We are looking among 9 crystals of space group P2/m for one with a minimum direct gap of 1.81 eV, give or take 0.05 eV. Candidates are calculated one by one with r2SCAN+rVV10 in the unnamed code. We already have the mean nearest-neighbour distance of every candidate from earlier calculations. The table sums it up.

| candidate | mean nearest-neighbour distance (Å) |
|---|---|
| Al2PBrCl2 | 2.25 |
| ZrSnS4 | 2.56 |
| Bi4Te4SeS | 3.03 |
| ZrHf2TiS8 | 2.50 |
| Sb4Se3S3 | 2.72 |
| ZrPtSe4 | 2.57 |
| HfPtSe2S2 | 2.48 |
| GeSnI2Br2 | 2.92 |
| HfSnS4 | 2.55 |

Earlier work on crystals of space group P2/m gives a useful rule of thumb: larger mean nearest-neighbour distance, mostly smaller minimum direct gap. That is what steers the next pick.

We start with Bi4Te4SeS. Its minimum direct gap is 0.55 eV. Below target, so on to ZrPtSe4, where the mean nearest-neighbour distance is smaller (2.57 Å). It gives 0.81 eV. The result is below target, so a smaller mean nearest-neighbour distance is called for. Al2PBrCl2 has 2.25 Å and comes out at 2.26 eV. The result is above target, so a larger mean nearest-neighbour distance is called for. HfPtSe2S2 has 2.48 Å and comes out at 1.00 eV. Closing note on this search. The results so far, read together with the guiding rule, put the mean nearest-neighbour distance of the wanted crystal between 2.25 Å and 2.48 Å. Among the candidates not yet tried, none has a mean nearest-neighbour distance in that range. Nearest so far: 2.26 eV, for Al2PBrCl2.